**Finding the share of Ga replaced by Al that gives GaP (zinc blende) a chosen Grüneisen parameter**

For GaP (zinc blende), the share of Ga replaced by Al is varied until the Grüneisen parameter reaches 0.70 within 0.01, with each run calculated by PBEsol in VASP 6.6.1. The choice is limited to 0, 25, 50, 75 and 100 %, because runs were possible only at these settings.

At 50 %, the first calculation gives 0.57.

The value is too low. Since a single run does not show the direction, a second run follows at 100 %, giving 0.45.

Because the last step went the wrong way, the next run is at 0 % instead. The result is 0.70.

This meets the target within the tolerance, which ended the search.